We search 14 crystals of space group Pm that contain selenium for one with a density of 2.6 g/cm³ within 0.1 g/cm³, calculating density with PBE in VASP 6.6.1 for one candidate at a time.

Prior values of mean atomic mass for every candidate are given in the table below.

\begin{tabular}{lr}
\hline
candidate & mean atomic mass (u) \\
\hline
Zn3Cd3Te2Se2S2 & 84 \\
KNaH2Se2 & 37 \\
Mg2Zn2SeS3 & 44 \\
ScBiSb2Te4Se2 & 117 \\
Nb2Mo2Se5S & 80 \\
Zn4Cd4TeSe3S4 & 75 \\
Zn4TeSeS2 & 67 \\
Ge3SnTe2SeS & 88 \\
MgZnCd2Se4 & 79 \\
Mg3PbTe2Se2 & 87 \\
ZnCd2HgTe2Se2 & 113 \\
Mg3Zn5Se7S & 62 \\
Mg2Zn2TeSeS2 & 56 \\
ZnHg5Se5S & 125 \\
\hline
\end{tabular}

The selection is guided by earlier results for crystals of space group Pm that contain selenium: in these, mean atomic mass and density mostly increase together.

The first candidate, Zn4TeSeS2, gives a density of 4.8 g/cm³.

The next candidate, KNaH2Se2, has a lower mean atomic mass of 37 u, chosen because the last result was too high. Its result is 2.5 g/cm³.

The crystal therefore matches the target of 2.6 g/cm³ within tolerance, after two runs.